For KI (rock salt), the isotropic strain is sought at which the pressure equals 0.3 GPa to within 0.1 GPa. The runs are done with PBE in the unnamed code. Runs are available only at -3, -2, -1 and +3 %.

Starting at −2 % gives a value of 0.7 GPa.

So far the value was too high. The next setting, −1 %, lies on the side indicated by the fact that compressing the lattice raises the pressure. Its result was 0.3 GPa.

This meets the target of 0.3 GPa within the tolerance, and the search stops after two runs.